The elastic constant C44 of 8 crystals of four elements is calculated one candidate after another with PET-OMat-S in UPET 0.3.1, until one is within 2 GPa of 61 GPa. The table below lists the mean nearest-neighbour distance of each candidate, taken from earlier calculations.

```
candidate           mean nearest-neighbour distance (Å)
SiGeSn2Pb2 (P3m1)                                2.7406
Ti2CoCuSn2 (P3m1)                                2.5893
NbWSi2C4 (P3m1)                                  1.9485
Mn3Au2PtSb3 (P3m1)                               2.7302
Ta4V6SiPb (P-3m1)                                2.6177
LiZnAuSn (F-43m)                                 2.8712
Ta3NbV2N6 (P-6)                                  2.0596
Mg2Mn6CN (P4/mmm)                                2.0935
```

For crystals of four elements, earlier results indicate that the elastic constant C44 is mostly lower when the mean nearest-neighbour distance is larger. This rule guided the next choice.

Mn3Au2PtSb3 is calculated first. Its elastic constant C44 is 15 GPa. Since the value is too low, the next candidate should have a smaller mean nearest-neighbour distance. Ti2CoCuSn2 (2.5893 Å) is chosen and gives 59 GPa. This is the crystal being searched for, and the search ends after two runs.